KMgAs (P4/nmm), volume per atom. Want 27.798 Å³, within 0.200 Å³. Will scan share of As replaced by Sb. PBEsol calculations in VASP 6.6.1. We can compute at 0, 25, 50, 75 and 100 % and at no other settings.

Run 1, at 0 %, gives 26.410 Å³.

Too low at the first run, which sat at the edge of the settings. So we can only go one way. The next run uses 25 %. Result: 27.718 Å³. The result is within the tolerance. The search is finished after two runs.